# Searching crystals of space group P-3m1 that contain selenium for a given density of states near the Fermi level

Target: a density of states near the Fermi level of 0.101 states/eV per atom, within 0.010 states/eV per atom. Candidates: 10 crystals of space group P-3m1 that contain selenium. Each is calculated in turn with optB88-vdW in SIESTA 5.4.2. The structures used here are PBE+D3(BJ) relaxations.

For every candidate the mean atomic mass is known in advance:

```
candidate   mean atomic mass (u)
TaSn2Se2S4                    78
Pt2SnSe6                     109
VPtSe4                        94
Ti2TaSe2S4                    63
ZrPtSe4                      100
TaPt2Se2S4                    95
HfPtSe4                      115
ReSeS                         99
Hf2TaSe2S4                    92
PtSnSe4                      105
```

For crystals of space group P-3m1 that contain selenium, earlier results link a higher mean atomic mass to a lower density of states near the Fermi level in most cases, which helps pick the next candidate.

The search starts with Pt2SnSe6, which gives 0.162 states/eV per atom. Above the target. HfPtSe4 has a higher mean atomic mass, 115 u, and gives 0.106 states/eV per atom. The result lies within the tolerance, so this is the crystal being sought.